# Sheets that contain iodine screened for a given electron affinity

This search went through 9 sheets that contain iodine to find one with an electron affinity of 3.80 eV, within 0.05 eV, with the electron affinity obtained for each candidate in turn from PBEsol calculations in Quantum ESPRESSO 7.5. For each candidate, the mean nearest-neighbour distance was available from previous calculations. These values are listed here.

```json
[
  {"candidate": "PbI2", "mean nearest-neighbour distance (Å)": 3.213},
  {"candidate": "NaGaI4", "mean nearest-neighbour distance (Å)": 2.823},
  {"candidate": "PbIF", "mean nearest-neighbour distance (Å)": 2.801},
  {"candidate": "NaInI4", "mean nearest-neighbour distance (Å)": 2.938},
  {"candidate": "SnPb3I8", "mean nearest-neighbour distance (Å)": 3.195},
  {"candidate": "NaAlI4", "mean nearest-neighbour distance (Å)": 2.804},
  {"candidate": "MgI2", "mean nearest-neighbour distance (Å)": 2.910},
  {"candidate": "LiIO4", "mean nearest-neighbour distance (Å)": 1.827},
  {"candidate": "GeSnPb6I16", "mean nearest-neighbour distance (Å)": 3.142}
]
```

Earlier results for sheets that contain iodine showed that those with a larger mean nearest-neighbour distance mostly had a smaller electron affinity, and this guided the choice of candidates.

The search began with PbIF. Its electron affinity was calculated as 4.24 eV.

Since the value was too high, the next candidate had a larger mean nearest-neighbour distance. This was NaInI4, with a mean nearest-neighbour distance of 2.938 Å, and it gave 4.79 eV.

Against expectation from the rule of thumb, the value for NaInI4 moved away from the target, so other factors besides mean nearest-neighbour distance played a part. The search was continued. With the result too high, we chose PbI2, whose mean nearest-neighbour distance of 3.213 Å was larger. Its calculation gave 3.83 eV.

This was the crystal we had been looking for, and the search ended there.